The task was to find a crystal with an effective hole mass of 1.201 mₑ, within 0.040 mₑ, among 15 crystals that contain yttrium. Calculations used r2SCAN+rVV10 in VASP, one crystal after another.

Each candidate had a minimum direct gap from previous calculations. These values are listed below.

| candidate | minimum direct gap (eV) |
|---|---|
| YSc4InN6 (Cm) | 0.9 |
| Y6ScAlN8 (P2/m) | 0.6 |
| LaYScAlO6 (R3) | 4.9 |
| LiYRhSb (F-43m) | 1.2 |
| LuYGaN3 (Imm2) | 2.2 |
| LiYS2 (R-3m) | 3.3 |
| YGaO3 (Pnma) | 4.8 |
| YScAlN3 (P3m1) | 1.9 |
| Y2Ge2Te5 (P-3m1) | 1.0 |
| Y3BiSe2O4 (Amm2) | 2.6 |
| YAlO3 (P3m1) | 3.8 |
| Y6ScInN8 (P2/m) | 0.9 |
| Y3Sc2In3N8 (Cm) | 1.6 |
| LiYSe2 (R-3m) | 3.1 |
| YScGaN3 (Imm2) | 2.0 |

The choice followed earlier results for crystals that contain yttrium. In these, the effective hole mass was mostly larger where the minimum direct gap was larger. The first candidate was Y3BiSe2O4. Its effective hole mass came out as 0.642 mₑ. Below the target. A crystal with a larger minimum direct gap was needed. We took YGaO3 (4.8 eV), which gave 1.208 mₑ. That result lay within the tolerance. This was the crystal looked for, found after two runs.